This search looks through 14 crystals that contain ruthenium for a density of 9.543 g/cm³, within 0.400 g/cm³. I ran rev-vdW-DF2 calculations in CP2K for one candidate after another. The candidates and their known mean atomic mass are as follows.

```
candidate,structure,mean atomic mass (u)
Ti2CuRu,P4/mmm,65
BaRu2As2,I4/mmm,98
HgRuP2,R3m,91
Ru2BiAsO6,R3,58
Ta3Ru,Fm-3m,161
AlCuRu,half-Heusler,64
Al2CuRu,P4/mmm,55
RuBi2,Pnnm,173
CaRuN2,R3m,42
Ru2BrCl5,Amm2,57
RuGe,P2_13,87
ScRu,CsCl type,73
RuSi,CsCl type,65
PtRu,WC type,148
```

Earlier results for crystals that contain ruthenium link the two properties: a higher mean atomic mass mostly means a higher density. I pick the candidate accordingly.

My first calculation was for Ta3Ru. It gave 16.067 g/cm³. The result is above the target. Next came RuGe, with a lower mean atomic mass of 87 u, which gave 9.713 g/cm³. This crystal is the one I was looking for.